For Zr7HfN8 (C2/m), the share of N replaced by C is changed until the density is 7.630 g/cm³, within 0.040 g/cm³. All runs are done with PBEsol in Quantum ESPRESSO 7.5. Only the values 0, 37.5, 62.5, 75 and 100 % can be sampled in the calculations.

At 37.5 %, the first run gives 7.927 g/cm³. This is too high. One run does not show which way to go, so a second run is made at 0 %. It gives 8.216 g/cm³. A linear estimate from the last two runs puts the target near 76 %. The closest setting is 75 %. It gives 7.652 g/cm³. This value is close enough to the target. The search is complete after three runs.